## Finding the biaxial strain in the (111) plane that gives BaSnO3 (cubic perovskite) a chosen strain normal to the plane

We want to know at which biaxial strain in the (111) plane the strain normal to the plane of BaSnO3 (cubic perovskite) comes to 0.6 %, allowing a deviation of 0.1 %. Calculations with PBEsol in GPAW 26.7.0 give the answer. Keep in mind that the settings are fixed in advance. Only -2, -1, +1 and +2 % can be used.

At +2 %, the first run gives a value of −1.2 %. At this point the value is too low. It is known that a crystal that is stretched in a plane usually gets thinner across it, so the search moves to −1 %. The result there is 0.6 %. This meets the tolerance, and the search finishes.